Search for a target Young's modulus among crystals that contain nitrogen

The question was which of 8 crystals that contain nitrogen had a Young's modulus of 107.1 GPa, within 20.0 GPa. I calculated the Young's modulus for one candidate at a time with GFN1-xTB in tblite. Values of volume per atom for all candidates were available from earlier calculations, as follows:

```
candidate   structure  volume per atom (Å³)
B6P5N            P31m                 10.78
Ti5C2N3          C2/m                  9.47
Si5SnN8          R-3m                  9.28
B4AsN3          P-43m                  7.74
In7As2P3N2         Cm                 23.48
YGa6InN8        P-42m                 12.96
B6PN5            P31m                  6.85
ScIn6BN8        P-42m                 13.97
```

Earlier results for crystals that contain nitrogen showed that those with a larger volume per atom mostly had a lower Young's modulus, so I used that to guide the choice.

I started with B4AsN3, which gave 517.0 GPa. Since the value was too high, I went for ScIn6BN8, with a larger volume per atom of 13.97 Å³. It came out at 94.8 GPa. Since that was close enough to 107.1 GPa, this crystal was the one sought.